The isotropic strain that gives YN (rock salt) a chosen shortest interatomic distance

For YN (rock salt), the shortest interatomic distance depends on isotropic strain. The aim is a value of 2.377 Å, within 0.005 Å. The calculations are done with PBEsol in the unnamed code. The settings at which a calculation may be performed are restricted to -3, -2.05, 0 and +0.99 %.

A first calculation at 0 % gives 2.428 Å. So far the result was too high. It is known that stretching the lattice lengthens the bonds. That pointed to -2.05 % as the next setting. The run gave 2.378 Å. The value is close enough to the target. No further runs are needed.